Search over pressure for a target lattice parameter a of NiSi2 (fluorite)

The aim is a lattice parameter a of 5.2303 Å for NiSi2 (fluorite), within 0.0080 Å, and the pressure needed for it is determined by calculation (CHGNet 0.3.0, the chgnet package). The runs are limited to 0, 5, 10, 15 and 20 GPa, and no other settings can be calculated.

A first run was made at 5 GPa, giving 5.3397 Å. It is known that pressure usually shortens the lattice parameters. As the current value is too high, 15 GPa is chosen for the next run, and a value of 5.2707 Å is obtained. The linear estimate based on the last two runs is about 20.9 GPa. Since 20 GPa is the nearest available setting, it was chosen, giving 5.2279 Å. This agrees with the target of 5.2303 Å within the tolerance. The search is therefore completed, after three runs.